# Screening crystals of space group R3m that contain oxygen for a given elastic constant C44

To find an elastic constant C44 of 34.1 GPa, within 2.0 GPa, among 8 crystals of space group R3m that contain oxygen, I ran r2SCAN calculations in the unnamed code for one candidate after another. Listed here is the mean nearest-neighbour distance of each candidate, as obtained in earlier calculations.

\begin{tabular}{lr}
\hline
candidate & mean nearest-neighbour distance (Å) \\
\hline
KNbO3 & 2.065 \\
MgAlInO4 & 1.939 \\
CsClO3 & 1.841 \\
KClO3 & 1.769 \\
MgGaInO4 & 1.983 \\
ScZnAlO4 & 1.926 \\
ZnCdO2 & 2.015 \\
RbClO3 & 1.808 \\
\hline
\end{tabular}

Earlier results for crystals of space group R3m that contain oxygen show that those with a larger mean nearest-neighbour distance mostly also have a higher elastic constant C44, and this is used to guide the choice of candidates. The first candidate is ZnCdO2, with a calculated elastic constant C44 of 15.9 GPa. Too low, so KNbO3 was next, as its mean nearest-neighbour distance of 2.065 Å is larger. The result was 34.0 GPa. This crystal is accordingly the one that was being looked for, and no further candidates need to be examined.